The target was an in-plane stress of 1.39 GPa for Al3As2P (P3m1), with a tolerance of 0.30 GPa, and the setting to find was the biaxial strain in the (10-10) plane. All runs used PBEsol in GPAW. I was limited to runs at -2, -1, +1 and +2 %, so no intermediate settings were tried.

My first run was at +2 %. It gave 2.88 GPa.

Since more stretching needs more tensile stress and the current value was too high, the next run went to +1 %. That run gave 1.47 GPa.

The result was within the tolerance, which ended the search after two runs.